This section searches 13 point defects in crystals that contain tantalum for a change in volume per atom of 3.0 %, with a tolerance of 0.2 %. The change in volume per atom of each candidate is computed in turn with VASP at the rev-vdW-DF2 level.

The following table gives the distance to the site's neighbours of every candidate. These values come from earlier calculations.

```
candidate,crystal structure,defect,mean distance to neighbours (Å)
TaPtSe4,P-3m1,"Cr-doped, cell of 24 atoms",2.4946
TaNbTe2SeS,P3m1,"N-doped, cell of 36 atoms",2.0333
TaWSe3S,P3m1,"Te-doped, cell of 24 atoms",2.7907
Hf2TaSe6,P-3m1,"Cl-doped, cell of 36 atoms",2.7671
TaWSeS3,P3m1,16.7% Sb,2.9953
TaCrS4,P-6m2,"Sn-doped, cell of 24 atoms",2.5546
TaMoS4,P-6m2,"As-doped, cell of 24 atoms",2.5580
TaMoTe4,P-6m2,"Sc-doped, cell of 24 atoms",2.8435
TaWTeS3,P3m1,16.7% Cl,2.5377
TaReMo2S8,Pmm2,"N-doped, cell of 24 atoms",2.0092
TaMoTe3S,P3m1,8.33% Bi,2.9009
TaTeS,P-6m2,25% Nb,2.7967
HfTaTe2S2,P3m1,25% Br,2.7393
```

Earlier results for point defects in crystals that contain tantalum show that those with a larger distance to the site's neighbours mostly have a larger change in volume per atom. This was used to guide the choice.

The first calculation is for TaMoTe3S with 8.33% Bi and gives -0.2 %. The value is below the target, and TaWSeS3 with 16.7% Sb, with a larger distance to the site's neighbours of 2.9953 Å, is tried next. It gives 3.0 %. With this result the search is complete: this crystal is the one required.